The question is which of 14 crystals that contain strontium has a density equal to 5.98 g/cm³ to within 0.10 g/cm³. Candidates are calculated one after another with CHGNet 0.3.0, using the chgnet package. The following table gives the mean atomic mass of every candidate, which is available in advance.

| candidate | mean atomic mass (u) |
|---|---|
| SrTe (rock salt) | 108 |
| SrCaC2O6 (Pmc2_1) | 25 |
| SrSnO3 (Pnma) | 51 |
| Sr2TiMoO6 (I4/m) | 42 |
| SrB6 (Pm-3m) | 22 |
| Sr3HfVO7 (I4mm) | 50 |
| SrIn2As2 (P6_3/mmc) | 93 |
| Sr2SnO4 (I4/mmm) | 51 |
| Sr2MgTeO6 (Fm-3m) | 42 |
| SrSc2HfO6 (Imm2) | 45 |
| SrCaO4 (I422) | 32 |
| SrCaNbFeO6 (F-43m) | 37 |
| Sr2ZrPbO6 (Amm2) | 57 |
| SrMgMoPbO6 (I-4) | 51 |

Among crystals that contain strontium, a higher mean atomic mass has mostly gone with a higher density in earlier results. The next candidate is chosen on this basis.

Starting with SrSnO3, the calculation yields a density of 6.14 g/cm³. The value is too high. SrSc2HfO6, with its lower mean atomic mass of 45 u, is calculated next and yields 5.78 g/cm³. A straight line through the last two results puts the target at a mean atomic mass of about 48 u. Of the remaining candidates, Sr3HfVO7 (50 u) comes nearest. It gives 5.92 g/cm³. The search is complete: the crystal sought has been identified after three runs.